# Thickness of a film with (110) faces needed for a given minimum direct gap in CdO (zinc blende)

We look for the thickness of a film with (110) faces that brings the minimum direct gap of CdO (zinc blende) to 0.490 eV, within 0.040 eV, using PBE+D3(BJ) calculations in Quantum ESPRESSO. The geometries come from a prior relaxation with PBE. Only the settings 3.6, 7.3, 10.9 and 14.6 Å are available for runs.

The first run, at 3.6 Å, gives 1.053 eV.

With the first run at the edge of the range already too high, the remaining candidates all lie on one side. The next is 7.3 Å, with 0.652 eV.

Since the last step fell short, the search goes on to 10.9 Å, which gives 0.466 eV.

This lies within the tolerance of the target, so no further run is needed. Total: three runs.